# Search for a target effective electron mass among crystals of four elements

This section identifies which of 13 crystals of four elements has an effective electron mass of 0.68 mₑ, within 0.03 mₑ. The effective electron mass is calculated for one candidate at a time with PBEsol in VASP 6.6.1. Each candidate's minimum direct gap has been determined in earlier calculations. The values are as follows.

```
candidate    structure  minimum direct gap (eV)
MgSc2HfO6         Imm2                      3.0
Ba2SrTi3O9      P4/mmm                      2.0
Ba2LaAg5Se6       C2/m                      1.2
LuYAl2O6          Imm2                      4.5
Al2In2BN5        I-4m2                      1.0
AlIn4As3P2       I-4m2                      0.4
Mg4ScAlO7     P6_3/mmc                      3.4
MgCd4Se4S         Imm2                      0.8
LuYSi2O7          C2/c                      4.7
LiAgCO3             Cc                      2.4
SiGeSn2O8         C2/m                      1.4
SrCdAsF         P4/nmm                      0.9
ZrHf2SnO8        P-4m2                      2.6
```

Earlier calculations on crystals of four elements indicate that minimum direct gap and effective electron mass mostly rise together: a larger minimum direct gap usually accompanies a larger effective electron mass. The candidates are chosen accordingly. The first candidate is MgSc2HfO6, with an effective electron mass of 0.79 mₑ. Since the result is too high, LiAgCO3 is chosen next for its smaller minimum direct gap (2.4 eV). Its calculation yields 0.67 mₑ. This crystal thus meets the target of 0.68 mₑ within the tolerance and ends the search after two runs.